# Finding a target shear modulus within crystals of space group P-4m2

Which of 13 crystals of space group P-4m2 has a shear modulus of 120.42 GPa, within 5.00 GPa? Candidates are calculated one by one with r2SCAN in VASP.

Known from earlier calculations, the mean nearest-neighbour distance values of the candidates are as follows.

| candidate | mean nearest-neighbour distance (Å) |
|---|---|
| Si7C | 2.2171 |
| MgHgSe2 | 2.5995 |
| In4Sb3P | 2.7482 |
| In2AsN | 2.3340 |
| TlCuS2 | 2.3762 |
| AlInP2 | 2.4246 |
| B2AsP | 2.0002 |
| GaAgTe2 | 2.6904 |
| AlBAs2 | 2.2228 |
| GaAlN2 | 1.9063 |
| Al2GaInP4 | 2.3934 |
| La2O3 | 2.4128 |
| AlInB2N4 | 1.7374 |

For crystals of space group P-4m2, a larger mean nearest-neighbour distance has mostly come with a lower shear modulus in earlier results, and the choice uses this.

AlBAs2 comes first, with a shear modulus of 68.34 GPa. To bring the value up, the next candidate has a smaller mean nearest-neighbour distance: GaAlN2 (1.9063 Å). It returns 118.65 GPa. Done in two runs: this crystal is the one that was looked for.